Screening crystals of space group Cm for a given effective electron mass

The goal is a crystal with an effective electron mass of 1.371 mₑ. A deviation of up to 0.050 mₑ is accepted. There are 12 crystals of space group Cm to choose from. We calculate them one by one with PBEsol in VASP.

Earlier calculations provide the band gap for each candidate, as listed in the table.

```
candidate       band gap (eV)
ZnGaCuS3                  0.6
Zn3HgSe4                  0.5
LaYSc2O6                  3.2
MgZnSn2O6                 1.5
Ga3In3AsP5                0.4
AlGa4InP6                 1.2
AlB5As2P4                 0.6
Al5In3Sb4As2P2            0.5
In2SiSnO7                 2.0
LaSc5Al2O12               3.9
Sc2GaIn2N5                1.7
Ta2BiPSe4O4               1.4
```

Earlier results for crystals of space group Cm show that those with a larger band gap mostly have a larger effective electron mass. This guides the choice of candidate.

For Al5In3Sb4As2P2, the first candidate, the effective electron mass is 0.119 mₑ. This lies below the target. We therefore try In2SiSnO7, whose band gap is larger, at 2.0 eV. Its result is 0.274 mₑ. The value falls short of the target. A larger band gap is called for. LaYSc2O6 has 3.2 eV and gives 1.382 mₑ. The crystal matches the target within the tolerance. The search ends.